**Searching over the share of Si replaced by Ge to reach a target density for SiC (zinc blende)**

We searched for the share of Si replaced by Ge at which SiC (zinc blende) had a density of 3.91 g/cm³, allowing a deviation of 0.10 g/cm³. All runs used PBE in Quantum ESPRESSO. We restricted ourselves to 0, 25, 50, 75 and 100 %, because no calculations could be carried out at any other setting.

We started at 75 % and got 5.19 g/cm³.

That was too high. To learn which way the value changed, we ran a second calculation at 50 %, which gave 4.58 g/cm³.

A linear estimate from the last two runs put the target near 23 %. We used 25 %, the closest setting we could take, and obtained 3.90 g/cm³.

This met the target of 3.91 g/cm³ within the tolerance, so we stopped.

Here are all of the runs from this walkthrough, listed in the order they were made.

| share replaced (%) | density (g/cm³) |
|---|---|
| 75 | 5.19 |
| 50 | 4.58 |
| 25 | 3.90 |